Using PET-OMAD-S in UPET 0.3.1, we looked for the biaxial strain in the (100) plane at which the density of ZrPbSeO2 (P4mm) comes to 7.278 g/cm³, allowing a deviation of 0.020 g/cm³. Calculations are available only at -2, -1, 0, +1 and +2 %, so the answer is limited to these settings.

The first run, at 0 %, gives 7.104 g/cm³. So far the result is too low. Because stretching a crystal usually lowers its density, the search continued with -1 % and obtained 7.190 g/cm³. A linear estimate from the last two runs points to about -2.0 %. We used -2 %, as near to this as possible, and found 7.282 g/cm³. The result falls within the tolerance, so no further runs are needed. In total the search took three runs.

Taken together, the runs described above are shown in the table below in the sequence in which they were done.

```
strain (%),density (g/cm³)
0,7.104
-1,7.190
-2,7.282
```